This study searches among 14 films with (110) faces that contain oxygen for one with an ionisation energy of 6.575 eV, to within 0.100 eV, calculating candidates one by one with PBEsol in SIESTA. Earlier calculations provide the band gap for every candidate. These values are collected in the following table.

```json
[
  {"candidate": "BiVO4(110)", "crystal structure": "I4_1/amd", "film": "7.7 Å", "band gap (eV)": 2.3},
  {"candidate": "Si4SeO7(110)", "crystal structure": "–", "film": "12 Å, Se at the surface", "band gap (eV)": 2.6},
  {"candidate": "CdPdO2(110)", "crystal structure": "Pmna", "film": "7.0 Å", "band gap (eV)": 0.4},
  {"candidate": "Lu2Si2O7(110)", "crystal structure": "C2/m", "film": "15.9 Å", "band gap (eV)": 4.1},
  {"candidate": "MgZnO2(110)", "crystal structure": "P4/mmm", "film": "10.5 Å", "band gap (eV)": 1.5},
  {"candidate": "GaAgO2(110)", "crystal structure": "I-42d", "film": "3.6 Å", "band gap (eV)": 1.8},
  {"candidate": "ZrSiO4(110)", "crystal structure": "–", "film": "9 Å, O at the surface", "band gap (eV)": 4.2},
  {"candidate": "ZrSiSeO3(110)", "crystal structure": "–", "film": "9 Å, Se at the surface", "band gap (eV)": 1.2},
  {"candidate": "ZnO(110)", "crystal structure": "zinc blende", "film": "8.1 Å", "band gap (eV)": 1.5},
  {"candidate": "Si4SO7(110)", "crystal structure": "–", "film": "12 Å, S at the surface", "band gap (eV)": 3.1},
  {"candidate": "CaSO4(110)", "crystal structure": "F-43m", "film": "6.0 Å", "band gap (eV)": 5.4},
  {"candidate": "MgO(110)", "crystal structure": "–", "film": "12 Å, Mg at the surface", "band gap (eV)": 2.2},
  {"candidate": "Mg2ZnCdO4(110)", "crystal structure": "P4mm", "film": "6.6 Å", "band gap (eV)": 1.4},
  {"candidate": "TiO2(110)", "crystal structure": "C2/m", "film": "7.1 Å", "band gap (eV)": 2.8}
]
```

Previous work on films with (110) faces that contain oxygen indicates that a larger band gap usually accompanies a higher ionisation energy. This relation helps decide which candidate to try next.

1. The search starts with MgZnO2(110). Its calculated ionisation energy is 4.437 eV.
2. The value is below the target. The next candidate therefore has a larger band gap: Lu2Si2O7(110), at 4.1 eV, gives 6.526 eV.

This crystal meets the requirement, and the search is complete after two runs.